**Solving for the biaxial strain in the (0001) plane at which ZrSnTe4 (P3m1) reaches a target strain normal to the plane**

The target is a strain normal to the plane of -0.683 % for ZrSnTe4 (P3m1), within 0.100 %. The setting to vary is the biaxial strain in the (0001) plane. Each run uses PBE+D3(BJ) in VASP. The available settings are -1.6, -0.8, +0.8 and +1.6 %. No others can be used.

At +1.6 %, the first run yields -1.271 %. The value so far is too low. We know that a crystal that is stretched in a plane usually gets thinner across it. The next setting is therefore +0.8 %. It gives -0.643 %. This matches the target of -0.683 % within the tolerance. The search ends after two runs. Between the runs, the value would be exactly -0.683 % near +0.851 %.